# Finding the isotropic strain that gives Al (fcc) a chosen volume per atom

This search looks for the isotropic strain that gives Al (fcc) a volume per atom of 15.60 Å³, to within 0.08 Å³. Each run is an r2SCAN calculation in the unnamed code. The possible settings are -3.26, -1.57, -1.09, -0.62, 0, +2.13 and +5.94 %. Values between them were not calculated.

The first run, at 0 %, gives 15.92 Å³. The last result was too high. In general, a stretched lattice has more volume per atom. This led to -1.57 % as the next setting, with a result of 15.19 Å³. By a linear estimate, the target lies at about -0.69 %. The run is made at -0.62 %, the nearest possible setting. It yields 15.61 Å³. This is within the tolerance, and the search ended.